At which pressure does the mean nearest-neighbour distance of ReMo3Te4S4 (Pm) reach 2.5106 Å, within 0.0004 Å? Calculations with r2SCAN+D3(BJ) in VASP answer this. Calculations can be done at 0, 0.5, 1 and 2 GPa and at no other setting.

The first run, at 0 GPa, gives 2.5190 Å.
It is known that pressure usually brings the atoms closer together. With the current value too high, the search continues at 1 GPa, which yields 2.5147 Å.
A linear estimate from the last two runs puts the target at about 1.95 GPa. The nearest available setting, 2 GPa, gives 2.5106 Å.
With this value the target of 2.5106 Å is met, and no further run is needed.